The goal is the biaxial strain in the (0001) plane that brings the mean nearest-neighbour distance of Mg2AsCl (R3m) to 2.4969 Å, with a tolerance of 0.0030 Å. The runs use PBEsol in GPAW. Our setup supports runs at -3, -1.5, 0, +1.5 and +3 % only.

The first run, at 0 %, gives 2.5307 Å. Because stretching a crystal usually moves its atoms apart, a result that is too high points to −1.5 % as the next setting. That run gives 2.5145 Å. A straight line through the last two runs reaches the target at about −3.1 %. The nearest available setting is −3 %, which gives 2.4984 Å. That is within the tolerance, which ends the search after three runs.